Search over the biaxial strain in the (001) plane for Ge3SnTeSe3 (Pm), target effective hole mass 0.35 mₑ, tolerance 0.01 mₑ. Method r2SCAN, program VASP 6.6.1. All structures had been relaxed with r2SCAN+rVV10 prior to the calculations. Available settings for the runs: -1.2, 0, +1.2 and +2.4 %. No other values can be run.

Initial setting 0 %. Result: 0.39 mₑ. With the value too high and only one run so far, the next run is at +1.2 %. It gives 0.45 mₑ. A straight line through the last two runs reaches the target at about -0.8 %. Nearest available setting -1.2 %: 0.35 mₑ. The target was 0.35 mₑ, and this result is within tolerance. Done.